Among 12 crystals that contain lead, one is sought whose maximum zone-centre phonon frequency without LO shift lies within 20.0 cm⁻¹ of 374.2 cm⁻¹. Candidates are calculated one after the other, using SevenNet-0 in SevenNet.

Earlier calculations provide these values of the volume per atom:

| candidate | structure | volume per atom (Å³) |
|---|---|---|
| ZrTaPb2O6 | P4/mmm | 14.32 |
| SrZr2PbO6 | P4mm | 15.05 |
| Pb2OF5 | C2/m | 17.00 |
| Zr2Pb3S7 | I4/mmm | 25.32 |
| NiHgPb4 | I422 | 26.09 |
| HgPb5Se2S4 | P-6m2 | 34.02 |
| ZrTi2Pb3O9 | P4mm | 14.23 |
| LaAlPbO4 | I4mm | 13.26 |
| HfSnPb2O6 | P4mm | 14.38 |
| SnPbTeO2 | I4mm | 20.07 |
| BaSn2PbO6 | P4/mmm | 14.38 |
| ZrTiPb2O6 | Fm-3m | 13.65 |

Among crystals that contain lead, those with a larger volume per atom mostly have a lower maximum zone-centre phonon frequency without LO shift. The search uses this as a guide. First candidate: SnPbTeO2, with a maximum zone-centre phonon frequency without LO shift of 455.7 cm⁻¹. Too high. Zr2Pb3S7 is chosen next for its larger volume per atom of 25.32 Å³. The result is 360.8 cm⁻¹. The crystal meets the target. No further candidates are needed.